For HgTe (zinc blende), we look for the thickness of a film with (110) faces at which the electron affinity equals 3.91 eV within a tolerance of 0.03 eV. The answer is found by running PBEsol calculations in SIESTA at several settings. Calculations in this data set can be run only at 7, 9.3, 11.6 and 14 Å, and no intermediate settings are available.

The search begins at 11.6 Å, where the result is 4.06 eV.

This is too high, and a single run does not show which way to move, so a second run is made at 7 Å, which gives 3.68 eV.

The results at 7 Å and 11.6 Å bracket the target. The next calculation is therefore done at 9.3 Å, in between, and yields 3.91 eV.

That result lies close enough to the target of 3.91 eV, and no further runs were needed.